Which of the point defects in crystals that contain oxygen has the wanted change in volume per atom

Among 9 point defects in crystals that contain oxygen, I searched for a change in volume per atom of 2.1 % within 0.1 %, running PBE in VASP 6.6.1 for one candidate at a time.

Each candidate already has a calculated distance to the site's neighbours from earlier work. These are the values:

| candidate | crystal structure | defect | mean distance to neighbours (Å) |
|---|---|---|---|
| Ga2O3 | R-3c | Al-doped, cell of 40 atoms | 1.9573 |
| ZrTiPb2O6 | Pmm2 | 16.7% P | 2.8079 |
| Mg5Zn2O7 | I4/mmm | 10% Ga | 2.1820 |
| Li6Hf2O7 | C2/c | V-doped, cell of 30 atoms | 1.9920 |
| MgZn3O4 | P3m1 | Ag-doped, cell of 32 atoms | 2.2192 |
| Zn2CdO3 | P3m1 | 16.7% N | 2.0174 |
| SrHfO3 | Imma | Ba-doped, cell of 30 atoms | 2.7731 |
| Ti2GaCuO6 | R3 | In-doped, cell of 40 atoms | 2.1734 |
| ZrTiO4 | I-4m2 | Y-doped, cell of 30 atoms | 2.2290 |

For point defects in crystals that contain oxygen, previous results show a trend: larger distance to the site's neighbours, mostly larger change in volume per atom. The choice of candidates follows it.

1. First candidate: Ag-doped MgZn3O4, with a change in volume per atom of 1.9 %.
2. Below target, so the next candidate has a larger distance to the site's neighbours: Y-doped ZrTiO4 at 2.2290 Å. It gives 2.0 %.

This crystal meets the target within the tolerance. Total: two runs.